For YSc6N7 (C2/m), the biaxial strain in the (010) plane giving an in-plane stress of 8.40 GPa (within 0.90 GPa) is determined by PBEsol calculations in VASP. The available settings are limited to -2, -1, +1 and +2 %.

The run at +1 % comes first and gives 4.49 GPa. As the value is too low and more stretching needs more tensile stress, the next run uses +2 %. The result is 8.66 GPa. This satisfies the target within tolerance, and the search ends. An interpolation between runs gives about +1.94 % for exactly 8.40 GPa.